A screen of crystals that contain indium for a chosen minimum direct gap

To find a crystal with a minimum direct gap of 0.97 eV (tolerance 0.03 eV) among 11 crystals that contain indium, we calculated candidates individually with PBE+D3 in PySCF 2.15.1. All calculations were performed on structures relaxed beforehand with PBE+D3(BJ). The table below lists the known mean atomic mass of each candidate.

```json
[
  {"candidate": "InSe", "structure": "R3m", "mean atomic mass (u)": 97},
  {"candidate": "In2SeS", "structure": "P-3m1", "mean atomic mass (u)": 85},
  {"candidate": "In2Se3", "structure": "Pnma", "mean atomic mass (u)": 93},
  {"candidate": "In2SeS", "structure": "P3m1", "mean atomic mass (u)": 85},
  {"candidate": "GaInS2", "structure": "Pm", "mean atomic mass (u)": 62},
  {"candidate": "GaInS2", "structure": "P-6m2", "mean atomic mass (u)": 62},
  {"candidate": "InS", "structure": "P6_3/mmc", "mean atomic mass (u)": 73},
  {"candidate": "In2SeS", "structure": "P6_3mc", "mean atomic mass (u)": 85},
  {"candidate": "InTe", "structure": "P-6m2", "mean atomic mass (u)": 121},
  {"candidate": "In4Se3S", "structure": "Cm", "mean atomic mass (u)": 91},
  {"candidate": "GaInSe2", "structure": "Pm", "mean atomic mass (u)": 86}
]
```

In earlier results for crystals that contain indium, those with a higher mean atomic mass were mostly found to have a smaller minimum direct gap, and the candidates were selected accordingly.

The first candidate, InTe, gives a minimum direct gap of 0.23 eV.

With the value below the target, we turned to InS, whose mean atomic mass is lower at 73 u, giving 0.73 eV.

Being too low, the value calls for a lower mean atomic mass. For GaInS2 (Pm), with 62 u, the result is 0.98 eV.

With this result within the tolerance, the crystal meets the target of 0.97 eV, and no further candidates were examined.